The aim is to find the share of Zr replaced by Nb at which Zr2SiGe (P2_1/m) has a distance to the site's neighbours of 2.84 Å, within 0.01 Å. The runs use SevenNet-0 in SevenNet. The possible settings are 0, 6.25, 12.5 and 25 %. Values between them were not calculated.

The first run is made at 25 %. The result is 2.77 Å. A result that is too low at an extreme setting leaves settings on one side only. The search therefore continued with 6.25 %. This run gave 2.81 Å. The target is still further on. The next run is made at 0 %. It gives 2.84 Å. The value is within the tolerance of the target, so the search stopped.